Tuning the lattice parameter a of Bi2Te2Se (single layer) by share of Se replaced by S

I want to know at what share of Se replaced by S the lattice parameter a of Bi2Te2Se (single layer) comes to 4.26 Å, within 0.01 Å, and I determine this from PET-MAD-S 1.6 calculations run in UPET. My runs are limited to 0, 33.3, 66.7 and 100 %.

My first setting was 0 %, which gives 4.31 Å. The first run was at the end of the setting range, and its value was too high. With only one direction left, I moved to 66.7 %, which gave 4.28 Å. The direction was right, but the step was too short. The next run is at 100 %, with 4.26 Å. This is close enough to the target of 4.26 Å, and the search ends after three runs.